Finding the thickness of a hydrogen-capped film with (110) faces that gives SiGe (zinc blende) its target band gap

We want the thickness of a hydrogen-capped film with (110) faces at which the band gap of SiGe (zinc blende) comes to 0.89 eV, give or take 0.04 eV, and we are finding it with LDA in VASP. All geometries come from an earlier relaxation with r2SCAN. Only 3.9, 7.8, 11.7 and 15.7 Å are open to us as settings for the runs.

At 3.9 Å, the starting point, the result is 2.08 eV. A value that is too high from the very end of the range narrows things down to one side. Our next run therefore used 7.8 Å, and it returned 1.15 eV. That step went the right way but not far enough, so we moved on to 15.7 Å. It gives 0.78 eV. The target lies between the results at 7.8 Å and 15.7 Å, so we went to 11.7 Å, in between. It gives 0.89 eV. This meets the target of 0.89 eV within the tolerance, and the search is finished.